For H2C4SN (P2_1/c), the pressure was sought at which the calculated band gap equals 5.98 eV within 0.03 eV. All runs used M08-SO in VASP. For every crystal, the structure entering these calculations had first been relaxed with HSE06+D3. Runs are restricted to 0, 1.5, 3, 4.5 and 6 GPa.

Starting at 0 GPa, the calculation yields 6.33 eV. At the outermost setting the value already exceeded the target, which leaves settings on one side only. Of these, 1.5 GPa is run next, with a result of 6.16 eV. A linear estimate from the last two points puts the target near 3.1 GPa, so the next run is at 3 GPa, the closest available setting. It yields 5.98 eV. This lies within the tolerance, so the search ends here.